### A crystal with a set density among crystals that contain germanium

The task is to find a crystal with a density of 10.43 g/cm³, within 0.20 g/cm³, among 10 crystals that contain germanium. Calculations run one by one with PBEsol in GPAW.

The table lists the mean atomic mass of all candidates, known beforehand.

```
candidate,structure,mean atomic mass (u)
Si3Ge,P-4m2,39
Pd8SiGe3,P-6m2,91
Mo3Si5Ge,Cm,56
Ge2Sn2SeS3,Pm,70
Nb2W2Si7Ge,Pm,69
NiRu5Si3Ge3,Imm2,72
PdRuGe,P4/nmm,93
Zr3Ge4Sn,P-43m,85
Ti2Ga2GeSn,P4mm,71
V3WSi2Ge2,Pm,67
```

Known trend for crystals that contain germanium: mean atomic mass and density mostly rise together. The choice of candidates follows this. Starting candidate: NiRu5Si3Ge3, with 9.34 g/cm³. The result is below the target. Zr3Ge4Sn has a higher mean atomic mass (85 u) and is tried next. It gives 4.99 g/cm³. The rule of thumb fails for Zr3Ge4Sn. Other factors besides the mean atomic mass matter. The search continues. As the value falls short of the target, the next candidate is chosen with a higher mean atomic mass. This is PdRuGe (93 u), which yields 10.31 g/cm³. This is the crystal the search was for. The search ends.